Which biaxial strain in the (0001) plane brings the density of ZrN (NiAs type) to 7.27 g/cm³? We accept results within 0.02 g/cm³. Each run is done with UPET at the PET-OMAD-S level. Runs can be done at -1.6, -0.8, 0, +0.8 and +1.6 % and nowhere else. Any answer has to come from one of these settings.

At 0 %, the first calculation gives 7.45 g/cm³. The search stands at a value that is too high. It is known that stretching a crystal usually lowers its density. Following that, the next setting is +1.6 %. It gives 7.26 g/cm³.

That is within the tolerance of the target. The search ends here. If exactly 7.27 g/cm³ is needed, interpolation points to about +1.516 %.